The aim was to find the biaxial strain in the (001) plane that brings the density of Ca2SiO4 (Pnma) to 2.94 g/cm³, within 0.01 g/cm³. The calculations used CHGNet 0.3.0 in the chgnet package. The accessible settings are restricted to -4.5, -3, -1.5 and 0 %.

We started at 0 % and obtained 2.89 g/cm³.

So far the result is too low. It is known that stretching a crystal usually lowers its density. The search therefore moves to -1.5 %. There the value is 2.94 g/cm³. This meets the tolerance. In total, the search required two runs.